Calculations with PBE in GPAW 26.7.0 tell us at which pressure the volume per atom of MnGa (P4/mmm) equals 12.77 Å³ within 0.04 Å³. The available runs use 0, 3, 6 and 9 GPa, and nothing lies in between.

We start at 0 GPa and obtain 13.48 Å³. At this point the value is too high. The next run uses 3 GPa, because pressure lowers the volume per atom, and it gives 13.21 Å³.

A linear estimate from the last two runs puts the target near 7.9 GPa. We run the nearest available setting, 9 GPa, and obtain 12.74 Å³. With this value inside the tolerance, no further run is needed.

All runs from the steps above appear in the table below, in the sequence in which they take place.

```
pressure (GPa)	volume per atom (Å³)
0	13.48
3	13.21
9	12.74
```